### Which pressure brings the volume per atom of In3Au2Pd (R3m) to its target value

We have been determining, by calculation with PET-OMat-S in UPET, which pressure gives In3Au2Pd (R3m) a volume per atom of 22.24 Å³ to within 0.10 Å³. Only the settings 0, 2, 4 and 8 GPa were available for runs, and no values between them have been computed.

We began at 0 GPa and obtained 23.17 Å³. The value obtained so far was too high, and since pressure lowers the volume per atom, the search moved to 4 GPa, which gave 22.01 Å³. Since the results at 0 GPa and 4 GPa bracket the target, the next run was placed at 2 GPa, in between, and gave 22.53 Å³. With the neighbouring settings 2 GPa and 4 GPa bracketing the target of 22.24 Å³ but neither result within the tolerance, the search concluded without success. Of the two, 4 GPa came nearest, at 22.01 Å³. Linear interpolation between them gives an estimate of about 3.1 GPa.